Calculations with PBEsol in VASP were used to find at which pressure the mean nearest-neighbour distance of Al8C3N4 (R-3m) came to 1.880 Å, within 0.001 Å. Only 0, 2.5, 5 and 10 GPa were available as settings for the runs.

At 0 GPa, the first result was 1.888 Å. At this point the result was too high. It is known that pressure usually brings the atoms closer together, so the search moved to 2.5 GPa. This gave 1.881 Å. The result matched the target of 1.880 Å within the tolerance, and no further runs were made.